# Selecting among crystals of space group R-3m by Young's modulus

The runs below search 12 crystals of space group R-3m for one with a Young's modulus of 83.29 GPa, within 10.00 GPa. Candidates are taken in turn, and each is calculated with PET-OMat-S+D3(BJ) in UPET. Earlier calculations supply the volume per atom of the candidates, and the table below gathers these values.

| candidate | volume per atom (Å³) |
|---|---|
| Bi2S3 | 25.547 |
| Sb2Se3 | 26.458 |
| Bi2Te3 | 33.847 |
| Bi2Se3 | 28.350 |
| InP | 25.700 |
| SrMgSe2 | 24.688 |
| PbBi6Se10 | 28.340 |
| Y2Sc3N5 | 12.469 |
| Ti3Si3N8 | 9.593 |
| Ba2PI | 39.630 |
| Sb2Te3 | 31.931 |
| SiGe5N8 | 9.700 |

Since earlier results for crystals of space group R-3m show that those with a larger volume per atom mostly have a lower Young's modulus, the volume per atom served as a guide in choosing the next candidate. Calculating Ba2PI first yields a Young's modulus of 36.98 GPa. Being below the target, this calls for a smaller volume per atom. The next candidate is therefore Bi2Te3, whose volume per atom of 33.847 Å³ leads to 46.50 GPa. Drawing a straight line through the two most recent results places the target near a volume per atom of 11.499 Å³. The nearest remaining candidate is Y2Sc3N5 (12.469 Å³), which yields 332.25 GPa. From a straight line through the previous two points, the target should correspond to a volume per atom of about 31.095 Å³. The candidate nearest to this is Sb2Te3, with 31.931 Å³, which gives 38.05 GPa. According to a linear estimate based on the last two results, a volume per atom of about 28.938 Å³ should meet the target. Of the remaining candidates, Bi2Se3 lies closest at 28.350 Å³, and the calculation returns 49.98 GPa. To bring the value up, the search turns to InP, which has a smaller volume per atom of 25.700 Å³. Its result is 75.90 GPa. This crystal is the one that was looked for, and the search stopped here.